# Adjusting the biaxial strain in the (10-10) plane to obtain a given minimum optical phonon frequency in SiC (wurtzite)

The aim here is to find the biaxial strain in the (10-10) plane that gives SiC (wurtzite) a minimum optical phonon frequency of 256 cm⁻¹ within 1 cm⁻¹. All calculations were done with PET-OMat-S+D3(BJ) in UPET 0.3.1. Only -2.25, -1.5, -0.75 and 0 % can be used as settings.

Starting at 0 %, I obtain 259 cm⁻¹. First run: an extreme setting, and the value is too high. There is nothing further out in that direction, so the search moves the other way. -1.5 % gives 250 cm⁻¹. A linear estimate from the last two points gives about -0.50 %, so I chose the nearest available setting, -0.75 %. This yields 256 cm⁻¹. That is close enough to the target of 256 cm⁻¹, and no further runs were needed.